Calculations with LDA in SIESTA, done one candidate at a time, are used to find which of 12 crystals of space group P1 has a formation energy of -1.432 eV/atom within 0.080 eV/atom. Below, the volume per atom of each candidate is given as found in earlier calculations.

```
candidate     volume per atom (Å³)
V2SbAsO8                      11.2
NbWMo2O8                      11.0
Ga6As3PN2                     17.5
Ta3Nb3P2N4                    12.2
Ga6AsP3N2                     16.8
Al3GaPb2O8                    13.8
Si2Ge3SnN8                    11.2
Ta3Nb3P4N2                    13.7
Al2CuAgTe4                    28.2
AlGa6InO12                    10.6
SnPb2O4                       16.7
Mg4Si2GeSnN8                  11.6
```

For crystals of space group P1, earlier results show that the formation energy is mostly higher where the volume per atom is larger. This rule guides which candidate comes next.

The first candidate is Ga6AsP3N2, with a formation energy of -0.471 eV/atom.

With the result too high, NbWMo2O8 is chosen for its smaller volume per atom of 11.0 Å³. It returns -2.457 eV/atom.

On a straight line through the previous two results, the target falls at a volume per atom of about 14.0 Å³. Next is Al3GaPb2O8 (13.8 Å³), giving -2.541 eV/atom.

The result for Al3GaPb2O8 moved away from the target, against the rule of thumb, so the volume per atom is not all that counts. Since the result falls short of the target, SnPb2O4 follows, its volume per atom being larger at 16.7 Å³. The result is -1.446 eV/atom.

With this result, the crystal sought has been found, and the search stops after four runs.